Tuning the band gap of Ga6TeSe3S2 (P321) by biaxial strain in the (0001) plane

At what biaxial strain in the (0001) plane does Ga6TeSe3S2 (P321) have a band gap of 2.019 eV, to within 0.020 eV? I find out with calculations in GPAW, using HSE06@PBE. The structures used here had been relaxed beforehand with PBE+D3(BJ), not with the method of the calculations themselves. The available settings are limited to -3.6, -2.4, -1.2 and 0 %. No other settings can be run.

The run at 0 % comes first and gives 1.762 eV. I began at an extreme setting, and the value came out too low. That leaves the settings on a single side, and of these I take −1.2 % next. The result is 1.894 eV. Drawing a straight line through the two latest results, I expect the target at roughly −2.3 %. The nearest setting I can use is −2.4 %. It gives 2.013 eV. This is within the tolerance, so I stop here.